### Finding the strain along [001] under uniaxial stress that gives GaCuS2 (P4/mmm) a desired maximum zone-centre phonon frequency without LO shift

To find out which strain along [001] under uniaxial stress gives GaCuS2 (P4/mmm) a maximum zone-centre phonon frequency without LO shift of 303.3 cm⁻¹, within 2.0 cm⁻¹, we carry out a series of PBEsol calculations in VASP. Calculations are available only at the following settings: 0, +1, +2 and +3 %.

We begin at +2 % and obtain 291.3 cm⁻¹. This is too low, and from one run alone we cannot tell which way to go. A second run at +1 % gives 304.6 cm⁻¹. Since this agrees with 303.3 cm⁻¹ within the tolerance, the search is complete after two runs. An interpolation between the runs places the exact value of 303.3 cm⁻¹ at roughly +1.10 %.